**ScInSi2O7 (C2): setting the minimum direct gap by way of the pressure**

Here the task is to find which pressure gives ScInSi2O7 (C2) a minimum direct gap of 5.587 eV, within 0.020 eV, and HSE06 calculations in VASP do the work. The crystal structures were relaxed beforehand with PBEsol, and these calculations start from those structures. Now, runs can be done at 0, 3, 6 and 12 GPa, but not at any other setting.

We start at 0 GPa, which gives 5.478 eV. An extreme setting was tried first, and its value is too low. The search therefore moves to the remaining side, starting with 3 GPa, which yields 5.585 eV. That result is within the tolerance, and the search ends.